We determine the biaxial strain in the (0001) plane at which the strain normal to the plane of NaLiS2 (P6_3/mmc) reaches −1.6 %, within 0.2 %, using PBEsol calculations in GPAW 26.7.0. Calculations are available only at -3, -1.5, +1.5 and +3 %.

At +1.5 %, the first calculation yields −0.8 %.

It is known that a crystal that is stretched in a plane usually gets thinner across it. As the result was too high, the search moved to +3 % and obtained −1.5 %. The result meets the target of −1.6 % within the tolerance, ending the search after two runs.